For GaCuTe2 (I-42d) I look for the biaxial strain in the (001) plane that brings the strain normal to the plane to 0.719 % within 0.200 %. The runs are PBE calculations done in the unnamed code. I can only run calculations at the following settings: -1.6, -0.8, +0.8 and +1.6 %.

The first run, at -1.6 %, gives 1.675 %. So far the result is too high. It is known that a crystal that is stretched in a plane usually gets thinner across it. This points me to +0.8 %, and that run gives -0.879 %.

A linear estimate from the last two runs puts the target near -0.70 %. I run at -0.8 %, the closest available setting, and get 0.827 %. This meets the target of 0.719 % within the tolerance, so no further run is needed.